**Finding the share of Ni replaced by Pt that sets the volume per atom of YNiSb (half-Heusler)**

At what share of Ni replaced by Pt does the volume per atom of YNiSb (half-Heusler) reach 22.888 Å³, to within 0.100 Å³? We answer this with calculations using PBE in the unnamed code. We are restricted to the settings 0, 25, 50, 75 and 100 %, since runs are possible at these and at no others.

The opening run is made at 0 %, and it returns 21.471 Å³. With the first run made at a limit of the range and its value too low, settings on only one side are left for consideration. 50 % is selected next. The result is 22.884 Å³. The value is now close enough to 22.888 Å³, and no further runs are needed.